At which share of Cl replaced by F does the band gap of Na4TlBrCl4 (R-3m) come to 3.01 eV, within a tolerance of 0.10 eV? Calculations with PBEsol, carried out in GPAW 26.7.0, are used to answer this. Runs were possible at 0, 12.5, 62.5, 87.5 and 100 % only, and the discussion below is confined to these settings.

The first calculation, at 87.5 %, gives 0.71 eV.

This value is below the target, and a single run does not reveal in which direction the setting should change. A second calculation is therefore made at 100 %, giving 0.66 eV.

The last step moved the value in the wrong direction. The next calculation is therefore made on the other side, at 62.5 %, and gives 1.48 eV.

The last step moved the value in the right direction but not far enough. The next calculation is therefore made further on, at 12.5 %, and gives 3.07 eV.

As this value is within the tolerance of the target, the search is concluded, having required four runs in total.